Calculations with SevenNet-0+D3(BJ) in SevenNet, performed for one candidate at a time, were used to find which of 12 crystals of space group Imma that contain oxygen has a mean nearest-neighbour distance of 1.9141 Å, within 0.0200 Å.

The table below lists the known mean atomic mass of each candidate.

```
candidate  mean atomic mass (u)
LaYI2O2                      86
LaInO3                       60
MgAl2O4                      20
MgGa2O4                      33
Ca3SiO                       33
In2SiGeO7                    40
YAlO3                        33
MgAlInO4                     33
Ca3GeO                       42
MgIn2O4                      45
ZnSnO2                       54
MgSnO2                       44
```

For crystals of space group Imma that contain oxygen, earlier results indicate that the mean nearest-neighbour distance is mostly larger where the mean atomic mass is higher. This served as a guide in the search. The first candidate, LaInO3, gives a mean nearest-neighbour distance of 2.1997 Å. With the value above the target, we turned to Ca3GeO, whose mean atomic mass is lower at 42 u, giving 2.5195 Å. For Ca3GeO, the value departs from the target despite the rule of thumb, showing that the mean atomic mass is not all that matters. We proceeded with the search. Next, MgGa2O4 was chosen for its lower mean atomic mass of 33 u, since the previous value was too high. It yields 1.9219 Å. With this result within the tolerance, the crystal meets the target of 1.9141 Å, and no further candidates were examined.